# Target volume per atom of ZrTiO4 (P-4m2): scan over pressure

We searched for the pressure that brought the volume per atom of ZrTiO4 (P-4m2) to 10.60 Å³, within 0.03 Å³, using PBE calculations in Quantum ESPRESSO 7.5. Runs could be carried out only at 0, 2, 4 and 8 GPa.

The first run, at 0 GPa, gave 10.87 Å³.

The next setting followed from physics: pressure lowers the volume per atom. As the value was too high, we ran 4 GPa, which gave 10.59 Å³.

The value fell within the tolerance around the target of 10.60 Å³, which ended the search.

Interpolating between the runs, exactly 10.60 Å³ would have been reached at about 3.86 GPa.